The aim is to identify which of 11 crystals of two elements has a density of 4.32 g/cm³, within 0.40 g/cm³. The density is calculated for one candidate at a time with r2SCAN in VASP. For guidance, the mean atomic mass of every candidate, known in advance, is tabulated below.

```json
[
  {"candidate": "As2S", "structure": "P4/nmm", "mean atomic mass (u)": 61},
  {"candidate": "LiOs", "structure": "CsCl type", "mean atomic mass (u)": 99},
  {"candidate": "NbP", "structure": "zinc blende", "mean atomic mass (u)": 62},
  {"candidate": "MnSi", "structure": "rock salt", "mean atomic mass (u)": 42},
  {"candidate": "CuAu3", "structure": "Cu3Au type", "mean atomic mass (u)": 164},
  {"candidate": "Ba2Be", "structure": "I4/mmm", "mean atomic mass (u)": 95},
  {"candidate": "SiO2", "structure": "P4_2/nmc", "mean atomic mass (u)": 20},
  {"candidate": "CdTe", "structure": "P6/mmm", "mean atomic mass (u)": 120},
  {"candidate": "AlCu", "structure": "rock salt", "mean atomic mass (u)": 45},
  {"candidate": "TiBe12", "structure": "P6/mmm", "mean atomic mass (u)": 12},
  {"candidate": "ClO", "structure": "CsCl type", "mean atomic mass (u)": 26}
]
```

For crystals of two elements, earlier results indicate that the density is mostly higher where the mean atomic mass is higher. The candidates are chosen on this basis.

1. Starting with AlCu, a value of 4.82 g/cm³ was obtained.
2. Since the value was above the target, ClO was tried next, with a lower mean atomic mass of 26 u. The result was 3.42 g/cm³.
3. A straight line through the last two results put the target at a mean atomic mass of about 38 u. Of the remaining candidates, MnSi came nearest (42 u) and gave 4.59 g/cm³.

The target of 4.32 g/cm³ is thereby met within the tolerance, and this crystal is identified as the one sought.